### Crystals that contain germanium screened for minimum direct gap

Which of 9 crystals that contain germanium has a minimum direct gap of 1.448 eV within 0.030 eV? Candidates are calculated one after the other with PBE+D2 in Quantum ESPRESSO 7.5. Geometry relaxation had been carried out with rev-vdW-DF2 and was not repeated here.

Candidates and their known mean atomic masses:

\begin{tabular}{lr}
\hline
candidate & mean atomic mass (u) \\
\hline
Ge4Se3S (Pmm2) & 69.9 \\
GeSnTeSe (Pm) & 99.5 \\
Ge2Sn2Te3Se (Pm) & 105.6 \\
ScGe2SbTe5 (P3m1) & 105.6 \\
Ge4TeSe2S (Pm) & 76.0 \\
ZnGeO2 (C2/m) & 42.5 \\
ScGe2SbS5 (P3m1) & 52.5 \\
GeSnPCl (Pmn2\_1) & 64.4 \\
GeSb2Te4 (R-3m) & 118.1 \\
\hline
\end{tabular}

Among crystals that contain germanium, a higher mean atomic mass has mostly been found together with a smaller minimum direct gap in earlier results. This trend is used to select candidates. Starting with Ge4TeSe2S, the result is 0.669 eV. Below target. Next is ZnGeO2, with a lower mean atomic mass (42.5 u). Result: 1.444 eV. This is the required crystal. The search is complete after two runs.